Selection of crystals of three elements by Young's modulus

Among 11 crystals of three elements, one is sought whose Young's modulus equals 160 GPa, to within 7 GPa. Candidates are calculated one after another with PET-MAD-S 1.6, using UPET.

Earlier calculations provide the volume per atom of each candidate, as listed in the following table.

```
candidate  structure  volume per atom (Å³)
Ti3AlB2     P6_3/mmc                  13.8
BaCa2F6         Immm                  15.5
NbPtRh2       P4/mmm                  14.8
TiPdSi2       Pmc2_1                  14.7
CsKSe3        Cmc2_1                  34.9
SrSiN2        P4/nmm                  12.6
Li4AgI5         R-3m                  27.3
Li2PbF6         P321                  11.9
SiSn3C           R3m                  23.3
Al2AsP          P3m1                  21.7
Al4P3N         P-43m                  17.5
```

For crystals of three elements, the Young's modulus has been found in most cases to decrease as the volume per atom increases, which informs the selection of the next candidate.

Starting with NbPtRh2, the calculated Young's modulus amounts to 331 GPa. Because this value is above the target, the next calculation concerns Li4AgI5, whose volume per atom is larger, at 27.3 Å³. It returns 36 GPa. A straight line through the last two results places the target at a volume per atom of about 22.0 Å³. Among the remaining candidates, Al2AsP comes nearest, with 21.7 Å³, and gives 110 GPa. A linear estimate based on the last two calculations gives a volume per atom of approximately 17.9 Å³. The search continues with Al4P3N, whose volume per atom of 17.5 Å³ is the nearest available, and obtains 156 GPa. The result matches the target of 160 GPa, so this crystal is the one sought, found after four runs.